The question is which of 12 crystals that contain scandium reaches a shear modulus of 140.99 GPa, give or take 5.00 GPa. Each candidate gets its own PET-MAD-S 1.6 calculation in UPET. The table below collects the formation energy of the candidates, as found in earlier calculations.

| candidate | structure | formation energy (eV/atom) |
|---|---|---|
| Sc2TaNbN4 | P-6m2 | −1.9068 |
| YSc2N3 | P-3m1 | −2.0983 |
| Sc3Ga2InN6 | C2 | −1.1208 |
| Sc2InN3 | I4/mmm | −1.4441 |
| ScAl8Cu4 | I4/mmm | −0.3027 |
| ScInN2 | P4/mmm | −1.0489 |
| ScBP2 | C2/m | −0.6481 |
| Sc4GaN5 | I4/m | −1.7893 |
| ScNbMo2 | P2/m | 0.0792 |
| ThSc3 | Cu3Au type | 0.0180 |
| YSc2AlN4 | C2/m | −1.8186 |
| Sc3GaP4 | Cm | −0.9519 |

Earlier results for crystals that contain scandium show that those with a higher formation energy mostly have a lower shear modulus. We can use that to guide the choice. First up is Sc2TaNbN4: 186.11 GPa. Too high. Next is Sc2InN3, whose formation energy is higher at −1.4441 eV/atom, and it gives 131.28 GPa. Too low. Next is Sc4GaN5, whose formation energy is lower at −1.7893 eV/atom, and it gives 142.82 GPa. This one meets the target of 140.99 GPa within the tolerance, which makes it the crystal we were after.